Problem: 12 crystals of space group R3m that contain phosphorus are candidates for a c-axis lattice thermal conductivity at 300 K of 15 W/(m K), within 2 W/(m K). We calculate them one by one with PET-OMat-S in UPET 0.3.1. Start from transverse speed of sound, known for each candidate from earlier calculations.

| candidate | transverse speed of sound (km/s) |
|---|---|
| Al7Sb2As2P3 | 3.3 |
| In7As6P | 2.3 |
| Al4SbAs2P | 3.2 |
| Al4As3P | 3.5 |
| AlBP2 | 5.2 |
| Ga4SbAs2P | 2.7 |
| Al7As6P | 3.5 |
| In5SbAs3P | 2.1 |
| B5SbAs3P | 4.7 |
| Ga3B2P5 | 4.1 |
| Al2In3P5 | 3.1 |
| In4SbAs2P | 2.1 |

For crystals of space group R3m that contain phosphorus, earlier results show that those with a higher transverse speed of sound mostly have a higher c-axis lattice thermal conductivity at 300 K, so the choice follows transverse speed of sound. The search begins with AlBP2, giving 65 W/(m K). To bring the value down, we choose a lower transverse speed of sound. Al2In3P5 has 3.1 km/s and gives 15 W/(m K). Its value matches 15 W/(m K) within the tolerance, so this is the crystal looked for.